**Which of the sheets that contain selenium has the wanted electron affinity**

Which of 15 sheets that contain selenium has an electron affinity of 4.1 eV, within 0.1 eV? The electron affinity is calculated for one candidate at a time with r2SCAN+rVV10 in VASP. All calculations start from structures relaxed with PBE+D3(BJ). The candidates and their band gaps from earlier calculations are listed in the table.

| candidate | form | band gap (eV) |
|---|---|---|
| ZrSeS | 4 layers | 0.372 |
| Hf2SeS3 | 2 layers | 1.085 |
| GeSnSe4 | 2 layers | 0.361 |
| Sb2TeSe2 | single layer | 1.081 |
| Pt2Se3S | single layer | 0.361 |
| GeSn2Se6 | 2 layers | 0.487 |
| SnSe2 | 3 layers | 0.903 |
| ZrHfSe4 | 2 layers | 0.617 |
| Bi2Se3 | 3 layers | 0.592 |
| Bi4Te4SeS | single layer | 1.200 |
| BiSb3Te2Se4 | 2 layers | 0.681 |
| HfTiSe2S2 | single layer | 0.203 |
| WSe2 | 2 layers | 1.386 |
| Bi2Sb2Te5Se | single layer | 0.950 |
| MnBi2Te2Se2 | 2 layers | 1.122 |

In sheets that contain selenium, band gap and electron affinity mostly move in opposite directions, according to earlier results. So a larger band gap points to a smaller electron affinity. This guides the choice.

1. Sb2TeSe2 goes first and gives 4.5 eV.
2. Since this exceeds the target, the search moves to a larger band gap. WSe2 has 1.386 eV and gives 3.8 eV.
3. Joining the last two results with a straight line gives a target band gap of about 1.255 eV. Next is Bi4Te4SeS, the closest left at 1.200 eV. It gives 4.4 eV.

Nothing was found in three runs. By the search rule and the results so far, the band gap of the wanted crystal lies between 1.200 eV and 1.386 eV. No candidate left to try falls there. The closest was WSe2's, 3.8 eV.